The aim is to identify, from 8 crystals of space group P4/mmm, a crystal whose elastic constant C11 equals 186 GPa with a tolerance of 9 GPa. Candidates are calculated one after another with PBEsol in the unnamed plane-wave code. The table below gives the mean nearest-neighbour distance of each candidate, taken from previous calculations.

```
candidate,mean nearest-neighbour distance (Å)
Ca6SiGeO2,2.52
Y3Zn2Pd,3.01
Na2TaNbO6,2.13
LaYAl2O6,2.01
Ti3Al2W,2.72
Sc2GaCu,2.83
InSb2BrO4,2.32
CaTi2SnO6,2.08
```

Earlier results for crystals of space group P4/mmm indicate that those with a larger mean nearest-neighbour distance mostly have a lower elastic constant C11, and this trend guides the choice of candidates. The first candidate, Ca6SiGeO2, gives an elastic constant C11 of 137 GPa. As this falls short of the target, a crystal with a smaller mean nearest-neighbour distance is chosen next: InSb2BrO4, with 2.32 Å, which gives 180 GPa. As this matches the target within the tolerance, the crystal sought has been found and the search terminates.